Using pressure to adjust the density of PdTe2 (CdI2 type)

The goal is a density of 8.345 g/cm³ for PdTe2 (CdI2 type), with a tolerance of 0.040 g/cm³. We vary the pressure and calculate each case with PBE in GPAW 26.7.0. The choice is restricted. Runs are possible at 0, 1.5, 3 and 6 GPa, and not at values in between.

At 6 GPa, the starting point, the value comes out as 8.675 g/cm³. Here the result is too high. Since pressure raises the density, we can tell where to look rather than guess. The next run uses 1.5 GPa, and it yields 8.181 g/cm³. From the last two points, a straight line predicts the target at roughly 3.0 GPa. At 3 GPa, the nearest available setting, we get 8.364 g/cm³. The result lies within the tolerance, so no further runs are needed.